Among 8 crystals of space group P422, I looked for one with a formation energy of −0.6544 eV/atom, within 0.1000 eV/atom. I calculated the formation energy with r2SCAN in GPAW, one candidate at a time. I already had the mean atomic mass of each candidate. The list follows.

\begin{tabular}{lr}
\hline
candidate & mean atomic mass (u) \\
\hline
TaNbS8 & 53 \\
Ta8BC3 & 125 \\
ZrHfGe2O8 & 45 \\
In8Cu2AgAu & 113 \\
TaNbTe8 & 129 \\
TaNbSe8 & 91 \\
ZrHfTi2O8 & 41 \\
Ta8B3C & 124 \\
\hline
\end{tabular}

Among crystals of space group P422, the earlier calculations mostly pair a higher mean atomic mass with a higher formation energy. I applied this rule only to crystals of space group P422 when choosing the next candidate. The search began with Ta8BC3, which gave a formation energy of −0.2822 eV/atom. Too high. I picked In8Cu2AgAu next, with a lower mean atomic mass of 113 u, and obtained −0.0785 eV/atom. Against the rule of thumb, In8Cu2AgAu took the value further from the target. The mean atomic mass evidently does not decide everything, but I continued the search. To bring the value down, I turned to a crystal with a lower mean atomic mass. That was TaNbSe8, at 91 u, which gave −0.5840 eV/atom. Since this result is within the tolerance, I stopped here. This is the crystal the search was for.